## Screening crystals that contain carbon by static permittivity

Which of 12 crystals that contain carbon had a static permittivity of 9.2, within 0.1? We calculated one candidate after another with PBEsol in VASP. Values of minimum direct gap for all candidates were already available from earlier calculations:

```
candidate,structure,minimum direct gap (eV)
CaC2,I4/mmm,2.2
Si2SnC3,I-4m2,1.6
SiCN2,Pmn2_1,2.3
LiAlC2O6,R-3,5.3
KSeCN,Pbcm,3.6
Al2CS,I-42d,1.6
Si7GeC8,F-43m,1.3
Si2CSO,Cc,2.8
CaZnC2O6,R-3,4.9
K2SrC2O6,R-3m,3.9
LiCNO,R3m,4.8
CaC2,C2/m,2.6
```

We relied on a trend seen earlier for crystals that contain carbon, where those with a larger minimum direct gap mostly had a lower static permittivity. For the first candidate, K2SrC2O6, the static permittivity came out as 7.2. To bring the value up, we picked CaC2 (I4/mmm), with a smaller minimum direct gap of 2.2 eV, and obtained 10.0. The linear estimate pointed to a minimum direct gap of about 2.7 eV. Among the remaining candidates, Si2CSO was nearest with 2.8 eV, and it gave 8.8. From a straight line through the two latest results, the target lay near a minimum direct gap of 2.6 eV. We took CaC2 (C2/m), at 2.6 eV, and obtained 9.2. With this result the crystal was identified, and the search was complete.